This section searches 11 crystals that contain tantalum for one with a formation energy of -3.223 eV/atom within 0.100 eV/atom. Each candidate's formation energy is calculated in turn with LDA, using VASP 6.6.1. The table below lists the known mean atomic mass of each candidate.

\begin{tabular}{lrr}
\hline
candidate & structure & mean atomic mass (u) \\
\hline
Ta3Nb4W & Pmmm & 137 \\
Ta3AgPtW3 & Pmmm & 175 \\
NaLiTaVO6 & R3 & 36 \\
HfTa2NbO8 & Cmm2 & 63 \\
Na2TaNbO6 & R3 & 42 \\
LiTaO3 & C2/m & 47 \\
TiTaIrMo & F-43m & 129 \\
Ba4Zr3TaO12 & Im-3m & 60 \\
HfTaCrN3 & P3m1 & 76 \\
TaSnPb2O6 & P4/mmm & 81 \\
ZrTaNb2W2 & Pmma & 138 \\
\hline
\end{tabular}

Previous results show a tendency, within crystals that contain tantalum, for a higher mean atomic mass to go with a higher formation energy. This informs the order in which candidates are examined.

1. Starting with Ba4Zr3TaO12 gives a formation energy of -3.597 eV/atom.
2. The result lies below the target. The next choice, HfTaCrN3, has a higher mean atomic mass of 76 u and gives -1.396 eV/atom.
3. A straight line through the two most recent results gives an estimated mean atomic mass of 63 u for the target. HfTa2NbO8, whose mean atomic mass of 63 u is the nearest available, gives -3.179 eV/atom.

This meets the target of -3.223 eV/atom to within tolerance, and the search among the crystals ends.